We look for the share of Se replaced by S that brings the lattice parameter c of Ge2SnTeSe2 (P3m1) to 10.796 Å, allowing a deviation of 0.010 Å. The runs are PBE calculations carried out in VASP. Calculations are available only at 0, 33.3, 66.7, 83.3 and 100 %, so the answer has to be chosen from among these settings.

The first run, at 83.3 %, gives 10.637 Å. This is too low, and with a single run it is not clear which way to go, so a second run is made at 33.3 %. It gives 10.756 Å. The last step went the right way but not far enough, so the next run is at 0 %, further on. It gives 10.796 Å. Since this lies within the tolerance of the target value, we stop here, having made three runs in total.